# Candidate crystals that contain nickel for a prescribed mean nearest-neighbour distance

Among 10 crystals that contain nickel, the aim is to find one with a mean nearest-neighbour distance of 1.961 Å, within 0.020 Å. The mean nearest-neighbour distance is calculated with PET-OMat-S in UPET 0.3.1, one candidate at a time. The candidates and their known mean atomic masses are listed below.

| candidate | structure | mean atomic mass (u) |
|---|---|---|
| FeNi2B3 | C2/m | 34 |
| MnFe2Ni12Pd | R-3m | 61 |
| CoNiSi2Ge2 | P4mm | 53 |
| NiCuBC | Amm2 | 36 |
| AlNi2Cu | Pmm2 | 52 |
| Ni3Sb | Pmmn | 74 |
| Co4NiRuGe4 | P4/mmm | 69 |
| Fe2Ni3Pd3 | Pm | 76 |
| CoNiP | P-62m | 50 |
| NiBi | NiAs type | 134 |

Earlier results for crystals that contain nickel show that a higher mean atomic mass mostly goes with a larger mean nearest-neighbour distance. This trend guides the choice of candidates. The calculation begins with Fe2Ni3Pd3 and yields 2.544 Å. Since the result is too high, a candidate with a lower mean atomic mass is chosen. FeNi2B3 has a mean atomic mass of 34 u and gives 1.957 Å. This crystal is therefore the one sought, and the search ends.